Our task is to find the strain along [110] under uniaxial stress for which the uniaxial stress of ZrHfO4 (P-4m2) comes to 3.149 GPa, allowing a deviation of 0.700 GPa. The calculations are done with PBE in VASP 6.6.1. Keep in mind that the search is limited to the settings -1.6, -0.8, +0.8 and +1.6 %, because runs can only be carried out at these.

We begin at -0.8 % and obtain -3.281 GPa. The result so far is too low. Since more stretching needs more tensile stress, the next setting should lie on the side that corrects this, so we ran +1.6 %, which gave 6.413 GPa.

A linear estimate from the last two runs puts the target at roughly +0.79 %. The nearest setting available is +0.8 %, and the run there yields 3.235 GPa. The value is within the tolerance, which completes the search after three runs.